### Searching films that contain germanium for a chosen ionisation energy

Which of 9 films that contain germanium gives an ionisation energy of 8.4 eV? We accept results within 0.2 eV. Calculations use HSE06 in VASP 6.6.1, one candidate at a time. The geometries come from an earlier relaxation with PBEsol. The table below shows the band gap for each candidate. These values come from earlier calculations.

```
candidate          crystal structure              film  band gap (eV)
ZrGeO4(100)                    I-4m2             3.8 Å           4.97
Mg4SiGe(11-20)                  R-3m             4.5 Å           0.90
TiGe2O6(001)                      C2             5.8 Å           4.20
GeSnO4(001)                   P2_1/c             4.9 Å           2.43
SiGeO4(001)                  P-42_1m             5.6 Å           4.73
Ge3TeSeS(010)                     Cm             7.9 Å           1.18
SiGe3(10-10)                  P6_3mc  13.7 Å, H-capped           1.35
MgGeO3(100)                     C2/m            18.5 Å           4.62
Ge4SnTe2S3(11-20)                R3m             6.0 Å           0.82
```

The choice is guided by earlier results for films that contain germanium. They show that a larger band gap mostly comes with a higher ionisation energy.

For Ge3TeSeS(010), the first candidate, we get 5.1 eV.

Since the value is too low, we look for a larger band gap. TiGe2O6(001) has 4.20 eV. It gives 8.3 eV.

This crystal matches the target within the tolerance. The search is done.